### A search over the strain along [100] under uniaxial stress for a desired minimum direct gap in YAl2Ga4InN8 (Pm)

This section seeks the strain along [100] under uniaxial stress for which YAl2Ga4InN8 (Pm) attains a minimum direct gap of 1.378 eV, allowing a deviation of 0.007 eV. The minimum direct gap is calculated with PBEsol using VASP. Runs were possible at -2.4, -1.2, 0, +1.2 and +2.4 % only, and the discussion below is confined to these settings.

At 0 %, the initial calculation yields a value of 1.458 eV. Because the value is too high and one run does not show which way to move, a second setting, -2.4 %, is tried. The result there is 1.516 eV. A straight line through the last two results reaches the target at about +3.3 %. The nearest available setting is +2.4 %, which gives 1.381 eV. With this result, the target of 1.378 eV is met within the tolerance, and the search concludes after three runs.